### Ru (hcp) and the pressure needed for a target volume per atom

We look for the pressure that brings the volume per atom of Ru (hcp) to 13.20 Å³, within 0.01 Å³, using PBEsol calculations in VASP. Each candidate setting must come from this list: 0, 1.5, 3 and 4.5 GPa.

We start at 0 GPa and obtain 13.31 Å³. So far the result is too high, and physics points the way: pressure lowers the volume per atom. The search therefore tries 1.5 GPa and obtains 13.26 Å³. A linear estimate from the last two results points to about 3.3 GPa. We run the closest setting, 3 GPa, and get 13.20 Å³. That meets the target of 13.20 Å³ within the tolerance, so no further runs are needed.